We set out to find which of 8 films that contain gallium has an ionisation energy of 4.6 eV, within 0.1 eV, calculating the ionisation energy with revPBE+D3(BJ) in CP2K 2026.2 for one candidate at a time. We took the crystal structures as relaxed earlier with PBE. The table below lists the band gap of the candidates, taken from calculations carried out earlier.

```
candidate           crystal structure    film  band gap (eV)
Ga2SbAs(11-20)                   P3m1   4.2 Å          1.605
AlGaO3(11-20)                     R-3   4.9 Å          2.013
LaGaO3(11-20)                    R-3c  11.2 Å          2.603
GaInO3(100)                      C2/m  12.9 Å          1.683
GaInCu2O4(11-20)                P-3m1   8.0 Å          0.182
Al2GaIn2P5(11-20)                 R3m   8.0 Å          1.509
GaIn4Sb3As2(11-20)                R3m   9.0 Å          0.718
AlGaInP3(010)                      Cm   8.0 Å          1.527
```

Since earlier work on films that contain gallium found that a larger band gap usually accompanies a higher ionisation energy, the candidates were chosen with this in mind.

The first candidate was GaInO3(100), whose ionisation energy came out as 6.6 eV. That was higher than wanted, so the search continued with GaInCu2O4(11-20), which has a smaller band gap at 0.182 eV. Its result was 4.5 eV. With this result the sought crystal had been found, and no further candidates were examined.